**Finding the share of Ge replaced by C that sets the lattice parameter a of Ge (diamond)**

Question: at which share of Ge replaced by C does the lattice parameter a of Ge (diamond) reach 4.68 Å, within 0.10 Å? We answer this with GFN1-xTB calculations in tblite 0.8.0. Runs can be done at 0, 25, 50 and 100 % and nowhere else. Any answer has to come from one of these settings.

Starting point: 25 %. This gives 5.27 Å. We are above the target. With one point the direction is unclear, so the next run is at 0 %. It yields 5.80 Å. A linear estimate from the last two points puts the target near 53 %. We run 50 %, the closest setting. It gives 4.63 Å. This value is close enough to the target of 4.68 Å. The search took three runs.